Target: a maximum zone-centre phonon frequency without LO shift of 372.47 cm⁻¹ ± 0.50 cm⁻¹ for TaNbP2 (Imm2). Setting varied: biaxial strain in the (001) plane. Method: PET-OMAD-S, run in UPET 0.3.1. The accessible settings are limited to 0, +1, +2 and +3 %.

A first run at 0 % yields 381.24 cm⁻¹.

The value from the first run, taken at an end of the range, is too high. This leaves the settings on one side only, and +2 % comes next, giving 372.66 cm⁻¹. This matches the target of 372.47 cm⁻¹ within the tolerance, so the search ends after two runs.